### Crystals that contain aluminium: a search by Drude plasma energy

The candidates are 11 crystals that contain aluminium. The goal is a Drude plasma energy of 6.5 eV, within 0.1 eV. We calculate the Drude plasma energy of one candidate after another, with PBE in GPAW 26.7.0.

Earlier calculations provide the Fermi velocity. The table shows it for each candidate.

```
candidate             mean Fermi velocity (×10⁵ m/s)
TiAlWMo (F-43m)                                 2.40
Al2CuPt (Cm)                                    7.75
Al2CoCu (Heusler)                               5.37
Al2Au (antifluorite)                           11.01
AlCu2Ru (F-43m)                                 4.93
Al2CuAg (Imm2)                                  9.04
AlRu2Mo (Heusler)                               2.39
Ti2AlRu (P4/mmm)                                2.15
AlPtIr (P3m1)                                   7.02
Al2CoRu (Heusler)                               4.59
TiAl3 (Imm2)                                    4.96
```

We choose by Fermi velocity. For crystals that contain aluminium, a higher Fermi velocity has mostly gone with a higher Drude plasma energy. First candidate: Ti2AlRu. Result: 3.6 eV. The value is too low. A higher Fermi velocity should help, so we try Al2CuPt (7.75 ×10⁵ m/s). It gives 5.9 eV. Linear estimate for the Fermi velocity: about 9.21 ×10⁵ m/s. Nearest remaining candidate: Al2CuAg, with 9.04 ×10⁵ m/s. Result: 6.6 eV. This crystal fits. The search stops here.